At which strain along [010] under uniaxial stress does the density of W5Si9Ge (Imm2) come to 10.304 g/cm³, within 0.010 g/cm³? We answer this with PBEsol calculations in GPAW. Runs are available at -3.6, -2.4, -1.2 and 0 % and at no other setting.

The first run, at -1.2 %, gives 10.230 g/cm³. It is known that stretching a crystal usually lowers its density. As the present result is too low, the search continues with -3.6 % and finds 10.369 g/cm³. From the last two runs, a linear estimate puts the target at about -2.5 %. The run at -2.4 %, the nearest available setting, returns 10.299 g/cm³. With this the search reaches 10.304 g/cm³ within the tolerance and stops.